### Locating the biaxial strain in the (001) plane at which SiGe (Cm) reaches a set minimum direct gap

Target: a minimum direct gap of 0.59 eV for SiGe (Cm), give or take 0.01 eV. The setting to find is the biaxial strain in the (001) plane. Calculations are done with r2SCAN+rVV10 in VASP 6.6.1. The available settings are 0, +1, +2 and +3 %. There are no runs at any other setting.

We start at 0 %. That gives 0.69 eV. We started at one end of the settings and landed too high. So the search continues on the only side left, with +2 %, giving 0.65 eV. Right direction, too short a step. So we go on to +3 %, which gives 0.59 eV. This lies within the tolerance of the target, and the search is done.